Which pressure gives KSn2Cl5 (I4/mcm) the wanted volume per atom?

Here I looked for the pressure that gives KSn2Cl5 (I4/mcm) a volume per atom of 26.727 Å³, allowing a deviation of 0.200 Å³. All runs used r2SCAN in the unnamed plane-wave code. One thing to be aware of is that the setting cannot be varied freely. Runs are possible at 0, 1, 2 and 4 GPa and at no other values.

At 0 GPa, the starting point, the result is 28.308 Å³. The current result is too high, and pressure lowers the volume per atom. Putting those two together, the next setting to try was 2 GPa. It gave 25.523 Å³. A straight line through the last two runs reaches the target at about 1.1 GPa. The nearest setting available is 1 GPa, which gives 26.676 Å³. That is close enough to 26.727 Å³, so no further runs were needed.